Here we look for the thickness of a film with (110) faces at which the electron affinity of SnS2 (I-42d) equals 4.982 eV, within 0.006 eV, based on PBEsol calculations in GPAW. Runs are available only at the following settings: 7.8, 9.7, 11.7 and 13.6 Å.

At 7.8 Å, the starting point, the result is 4.913 eV. A first run at the edge of the range gave too low a value. There is nothing further out to try, so the search moves inward to 9.7 Å, which yields 4.980 eV. The run at 9.7 Å, with 4.980 eV, meets the target. The search needed two runs.